Using VASP with PBEsol, we vary the share of Ga replaced by In for AlGaAsP (R3m) until its density comes to 3.97 g/cm³, within 0.03 g/cm³. The setting can take the values 0, 33.3, 66.7 and 100 %, and runs at intermediate settings are not possible.

At 0 %, the first result is 3.91 g/cm³. Run one was made at the edge of the available settings. Its value was too low, which leaves settings on one side only. Setting 66.7 % comes next and gives 4.17 g/cm³. The target sits between the runs at 0 % and 66.7 %. At 33.3 %, between them, the value is 4.05 g/cm³. Neither 0 % nor 33.3 % meets the tolerance, although the target of 3.97 g/cm³ lies between their results and the two settings are neighbours. The closest result is 3.91 g/cm³, from 0 %. Drawing a straight line between both results gives about 14 % for the target.

Below, the runs described above are listed in the sequence in which they were made.

\begin{tabular}{lr}
\hline
share replaced (\%) & density (g/cm³) \\
\hline
0 & 3.91 \\
66.7 & 4.17 \\
33.3 & 4.05 \\
\hline
\end{tabular}